Calculations with PBEsol in CP2K 2026.2 are used to search 13 crystals that contain oxygen. The target is a band gap of 2.20 eV, with a tolerance of 0.20 eV. One candidate is calculated at a time. Earlier calculations give the formation energy for every candidate. The following table lists them.

| candidate | structure | formation energy (eV/atom) |
|---|---|---|
| Na3TaNb2O9 | Amm2 | -2.63 |
| NbVWMoO10 | Pmm2 | -2.23 |
| BaMoO3 | cubic perovskite | -2.50 |
| ZrHf2NbO8 | Pmm2 | -3.33 |
| Lu3GaO6 | R3 | -3.13 |
| BaBiO3 | Fm-3m | -1.82 |
| Ti3SnO8 | P-4 | -2.52 |
| HfTiSn2O8 | C2/m | -2.45 |
| ZrHfGe2O8 | I-4 | -2.65 |
| LaLuAl2O6 | Imm2 | -3.32 |
| AgO | P4_2/mmc | -0.13 |
| Zr3GeO8 | Pmm2 | -2.95 |
| ZrHf2SnO8 | I-42m | -3.08 |

Among crystals that contain oxygen, a higher formation energy mostly goes with a smaller band gap. We use this to guide the search.

1. The search starts with LaLuAl2O6, which gives 4.37 eV.
2. The value is too high. A higher formation energy is called for, so NbVWMoO10 comes next (-2.23 eV/atom). The result is 0.00 eV.
3. A linear estimate from the last two results points to a formation energy near -2.78 eV/atom. The closest candidate left is ZrHfGe2O8, with -2.65 eV/atom. Its value is 4.00 eV.
4. A straight line through the last two results puts the target at a formation energy of about -2.46 eV/atom. Of the remaining candidates, HfTiSn2O8 comes nearest, at -2.45 eV/atom. It gives 1.76 eV.
5. Drawing a straight line through the last two points, we expect the target at a formation energy of roughly -2.49 eV/atom. We take BaMoO3 (-2.50 eV/atom), the nearest remaining. The result is 0.00 eV.
6. Contrary to the guide, BaMoO3 took us further from the target. Evidently the formation energy does not decide everything. We go on. Since the value is too low, the search moves to a lower formation energy. Na3TaNb2O9, with -2.63 eV/atom, gives 2.02 eV.

The result matches the target of 2.20 eV. This crystal is the one sought.